Using PBE in VASP, the share of Li replaced by Na is varied until the band gap of Li2TaNbO6 (Amm2) lies within 0.02 eV of 3.38 eV. Runs are possible at 0, 25, 50, 75 and 100 % only, so the answer has to be one of these settings.

The search begins at 50 %, with a result of 3.59 eV. Since the value is above the target and a single run gives no direction, a second run follows at 25 %, giving 3.55 eV. Moving in the right direction but falling short, the search continues at 0 %, which gives 3.38 eV. That result lies close enough to 3.38 eV, so no further run is needed.